Search over biaxial strain in the (100) plane for a target volume per atom in TiTaCo6 (P4/mmm)

For TiTaCo6 (P4/mmm), we vary the biaxial strain in the (100) plane until the volume per atom matches 12.21 Å³ within 0.02 Å³. All runs use PBE in VASP. The available settings are limited to 0, +1.5, +3 and +4.5 %.

Our starting point is 0 %, with a result of 11.88 Å³. The current value is too low. Since stretching a crystal usually gives it more volume, the next run uses +1.5 % and gives 12.02 Å³. A straight line through the last two runs reaches the target at about +3.5 %. The nearest available setting is +3 %, which gives 12.14 Å³. From a straight line through the two most recent runs, the target lies at roughly +3.9 %. At +4.5 %, the closest available setting, we find 12.25 Å³. No setting meets the tolerance. The target of 12.21 Å³ lies between the results for +3 % and +4.5 %, which are neighbouring settings, but neither result falls within the tolerance. The closer of the two is +4.5 %, with 12.25 Å³. A linear interpolation between the two results reaches the target at about +4.0 %.

The following table collects every run from this section, in the order of execution.

```
strain (%)  volume per atom (Å³)
0                          11.88
1.5                        12.02
3                          12.14
4.5                        12.25
```